Which pressure gives LaSc2AlO6 (R3) an effective hole mass of 2.005 mₑ, within 0.020 mₑ? This is found by calculation, with PBE in Quantum ESPRESSO. Runs are possible only at 0, 3, 6, 9 and 12 GPa.

First run at 0 GPa: the result is 2.196 mₑ. Since the first run sat at the edge of the available settings and its value was too high, the remaining settings all lie on one side. Of these, 6 GPa is tried next and gives 2.003 mₑ. This lies close enough to the target of 2.005 mₑ, and the search stops after two runs. An interpolation between the runs gives about 5.94 GPa for exactly 2.005 mₑ.